### Crystals that contain oxygen: screening by minimum direct gap

Goal: which of 8 crystals that contain oxygen has a minimum direct gap of 3.085 eV, within 0.100 eV? Minimum direct gap calculated one candidate at a time, with MN12-SX in VASP 6.6.1. Crystal structures: relaxed with HSE06 first. The values here were calculated on those. Candidates and their mean atomic mass, known in advance:

| candidate | structure | mean atomic mass (u) |
|---|---|---|
| SrCaO2 | P4/mmm | 40 |
| SrMgO2 | P4/mmm | 36 |
| SrCdO2 | P4/mmm | 58 |
| Sc3Ga3WO12 | R3 | 38 |
| BaSrO2 | P4/mmm | 64 |
| Bi2TeO2 | I4/mmm | 116 |
| Sc3Al3WO12 | R3 | 31 |
| LaAuO2 | Pnnm | 92 |

We pick using a trend seen before in crystals that contain oxygen. Those with a higher mean atomic mass mostly have a smaller minimum direct gap. The trend is not assumed beyond crystals that contain oxygen.

SrCdO2 first. Result: 2.178 eV.

Too low a result points to a lower mean atomic mass, and Sc3Ga3WO12, at 38 u, is calculated next, yielding 5.229 eV.

Too high. Next comes SrCaO2, whose mean atomic mass is higher at 40 u. Its result is 4.909 eV.

Result: none. Wanted a crystal with a mean atomic mass between 40 u and 58 u. This follows from the results so far and the rule that guided the search. No remaining candidate has a value there. SrCdO2 was nearest, at 2.178 eV.